For Cs2GePbI6 (Fm-3m), the band gap depends on the biaxial strain in the (001) plane. The aim is a band gap of 1.276 eV, within 0.005 eV. We calculate it with HSE06@PBE in GPAW. A prior relaxation with PBEsol provided the crystal structures. Runs are possible at 0, +1, +2 and +3 %, and at no other setting.

The search starts at 0 %, which gives 1.172 eV. The value from the first run is too low. That run used the outermost setting, so nothing lies further in that direction. We therefore turn to +1 %, and obtain 1.213 eV. A straight line through the two latest results suggests about +2.5 %. Since +3 % is the nearest setting, we run there. It gives 1.277 eV. This is within the tolerance. No further run is needed.